# Search over biaxial strain in the (0001) plane for a chosen band gap of ZrSnO4 (P-3m1)

At which biaxial strain in the (0001) plane does the band gap of ZrSnO4 (P-3m1) come to 3.91 eV, within 0.03 eV? The search answers this with HSE06@PBE calculations in GPAW. A prior relaxation with PBE+D3(BJ) provided the structures for these calculations. Calculations are available only at -1.5, -0.75, 0, +0.75 and +1.5 %.

At 0 %, the first run gives 3.61 eV. This is below the target. A second point is needed to see the trend. At +0.75 % the value is 3.45 eV. The last two runs define a straight line. It meets the target at about -1.41 %. The next run is at -1.5 %, the nearest available setting, and gives 3.92 eV. The tolerance is met. The search took three runs in total.

The table below lists all runs described above, in the order in which they were made.

```
strain (%)  band gap (eV)
0                    3.61
0.75                 3.45
-1.5                 3.92
```